This page tracks a search among 13 crystals of four elements. The goal is a longitudinal speed of sound of 7.5 km/s, give or take 0.1 km/s. Candidates are calculated one by one with MACE-MPA-0 in MACE. The volume per atom of every candidate is already known from earlier calculations. Here they are.

| candidate | volume per atom (Å³) |
|---|---|
| CaLaAl2O6 (Fm-3m) | 10.91 |
| TiMnCu2S4 (I-42m) | 19.58 |
| Mn3Ga2Co6Si (I4/mmm) | 11.56 |
| HfTi2Pb3O9 (P-3m1) | 13.29 |
| Al3NiIrRu (P4mm) | 13.13 |
| NiIrSiGe (Pmm2) | 13.53 |
| HfTiCN (P3m1) | 11.13 |
| Co2NiCu3Ir2 (P1) | 12.38 |
| AlGa2AsP2 (P3m1) | 21.69 |
| TaSi3Ge2C2 (Cm) | 14.26 |
| Ge3PbTe2Se2 (C2/m) | 26.86 |
| CsErSe3S (Aem2) | 28.83 |
| ScInCdO4 (Imma) | 13.95 |

Earlier results for crystals of four elements show a trend. Those with a larger volume per atom mostly have a lower longitudinal speed of sound. We use this to guide the choice.

The first candidate is Mn3Ga2Co6Si. Its longitudinal speed of sound comes out as 6.1 km/s.

The result is below the target. The next candidate should have a smaller volume per atom. We take CaLaAl2O6, whose volume per atom is 10.91 Å³, and get 7.4 km/s.

The result is close enough to the target. So this crystal is the one we wanted.